At which pressure does the change in volume per atom of AgInTe2 (I-42d) reach -2.235 %, within 0.200 %? Calculations with HSE06 in the unnamed code answer this. Calculations can be done at 0.5, 1, 1.5 and 2 GPa and at no other setting.

The search begins at 2 GPa, with a result of -4.381 %. A value that is too low at the outermost setting leaves a single direction open. The search therefore continues with 1 GPa and obtains -2.333 %. With -2.333 % at 1 GPa, the target of -2.235 % is met after two runs.